We want the volume per atom of TiGe2 (Fddd) to be 15.40 Å³, give or take 0.01 Å³. The setting we change is the strain along [010] under uniaxial stress. Each run is a PBEsol calculation in VASP 6.6.1. Pick from -0.75, 0, +0.75 and +1.5 %. Those are the only settings we can run.

We start at 0 %. The result is 15.49 Å³.

The last value was too high. Since stretching a crystal usually gives it more volume, the right move is toward -0.75 %. The result there is 15.40 Å³.

That is within the tolerance, so the search stops here.